The question is at which strain along [0001] under uniaxial stress the density of SiGe (P3m1) reaches 3.954 g/cm³, within 0.005 g/cm³. Calculations with Tersoff in LAMMPS answer it. The only settings that can be computed are -2, -1, 0, +1 and +2 %.

We begin with a run at 0 %. This gives 3.930 g/cm³. At this point the value is too low. The relevant fact is that stretching a crystal usually lowers its density. This points to -1 % as the next setting. The run gives 3.955 g/cm³. This is within the tolerance of the target. The search stops here.